**Mean nearest-neighbour distance of RuCl2O (single layer) as a function of biaxial strain in its plane**

For RuCl2O (single layer), the biaxial strain in its plane is varied until the mean nearest-neighbour distance is within 0.002 Å of 2.138 Å. All runs use PBE in SIESTA. The data set contains runs at -1, 0, +1 and +2 % and at no other settings.

The first run, at 0 %, gives 2.126 Å. +2 % is chosen next. The value so far is too low, and stretching a crystal usually moves its atoms apart. The run with +2 % gives 2.148 Å.

A linear estimate based on the last two runs gives +1.1 %. The closest available setting is +1 %. It yields 2.137 Å. The result matches 2.138 Å within the tolerance. The search ends after three runs.

All runs, in chronological order:

<table>
<tr><th>strain (%)</th><th>mean nearest-neighbour distance (Å)</th></tr>
<tr><td>0</td><td>2.126</td></tr>
<tr><td>2</td><td>2.148</td></tr>
<tr><td>1</td><td>2.137</td></tr>
</table>